Which of the crystals that contain zirconium meets the maximum zone-centre phonon frequency without LO shift requirement

Among 9 crystals that contain zirconium, we look for one whose maximum zone-centre phonon frequency without LO shift equals 286 cm⁻¹ within 20 cm⁻¹. VASP calculates the maximum zone-centre phonon frequency without LO shift at the PBEsol level for one candidate at a time.

The table below lists the volume per atom of each candidate from earlier calculations.

| candidate | structure | volume per atom (Å³) |
|---|---|---|
| ZrTaCN | P4/mmm | 11.4 |
| ZrPt2Si2 | I4/mmm | 15.8 |
| ZrIrSb | half-Heusler | 20.8 |
| ZrSe2 | P2_1/c | 22.7 |
| Mg2ZrSnO6 | I4/m | 12.1 |
| ZrZn2 | cubic Laves | 16.1 |
| ZrHfO4 | P-4m2 | 10.9 |
| ZrHfTi2Se8 | P422 | 22.1 |
| ZrHf3N4 | Pm-3m | 11.4 |

Among crystals that contain zirconium, those with a larger volume per atom mostly have a lower maximum zone-centre phonon frequency without LO shift, according to earlier results. We use this to choose the next candidate. We start with ZrHfO4, which gives 656 cm⁻¹. To bring the value down, we pick a crystal with a larger volume per atom, ZrIrSb at 20.8 Å³. It gives 204 cm⁻¹. Below target. Next comes ZrZn2, with a smaller volume per atom (16.1 Å³), and the result is 276 cm⁻¹. The result lies within the tolerance, so this is the crystal we look for, found after three runs.